# Rb2NiF6 (Fm-3m): setting the volume per atom by biaxial strain in the (001) plane

For Rb2NiF6 (Fm-3m), we search for the biaxial strain in the (001) plane that gives a volume per atom of 16.70 Å³, with a tolerance of 0.04 Å³. The calculations use PBEsol in VASP. Runs can only be done at the following settings: 0, +1, +2 and +3 %.

At 0 %, our first calculation gives 16.44 Å³.

The result so far is too low. Since stretching a crystal usually gives it more volume, the next run uses +2 %, which gives 16.80 Å³.

Fitting a straight line to the last two points gives about +1.4 %. The closest setting we can use is +1 %, with a result of 16.62 Å³.

Here the search runs out of settings. 16.70 Å³ lies between what +1 % and +2 % give, but both results are outside the tolerance. The nearer one comes from +1 %, with 16.62 Å³. A straight line between the two results suggests about +1.4 % as the setting that would reach the target.